We look for a formation energy of -0.594 eV/atom, to within 0.070 eV/atom, among 12 crystals of space group Cmmm that contain antimony, calculating the candidates one by one with PBE in VASP 6.6.1.

Earlier calculations provide the volume per atom of every candidate. We collect them in the following table.

```json
[
  {"candidate": "InSbS2O2", "volume per atom (Å³)": 18.1},
  {"candidate": "BiSbTe2O2", "volume per atom (Å³)": 24.5},
  {"candidate": "MgSb2O6", "volume per atom (Å³)": 11.8},
  {"candidate": "TaSbO4", "volume per atom (Å³)": 13.8},
  {"candidate": "FeSbS4", "volume per atom (Å³)": 20.5},
  {"candidate": "NaNi2PdSb2", "volume per atom (Å³)": 19.2},
  {"candidate": "NbSb2O7F", "volume per atom (Å³)": 12.5},
  {"candidate": "InSbTe2O2", "volume per atom (Å³)": 23.4},
  {"candidate": "BiSbO4", "volume per atom (Å³)": 14.8},
  {"candidate": "BaSb2", "volume per atom (Å³)": 37.4},
  {"candidate": "NbSbSe4", "volume per atom (Å³)": 27.5},
  {"candidate": "In4SbAs3", "volume per atom (Å³)": 25.1}
]
```

Earlier results for crystals of space group Cmmm that contain antimony show that those with a larger volume per atom mostly have a higher formation energy, and we use this to guide the choice.

1. Our first choice is NbSbSe4. Its formation energy is -0.314 eV/atom.
2. Too high, so we move to a smaller volume per atom and try BiSbTe2O2 (24.5 Å³). Its result is -0.511 eV/atom.
3. The straight line through the last two results meets the target at a volume per atom of about 23.2 Å³, so InSbTe2O2, with 23.4 Å³, comes next. It gives -0.609 eV/atom.

With this result inside the tolerance, the search has found its crystal after three runs.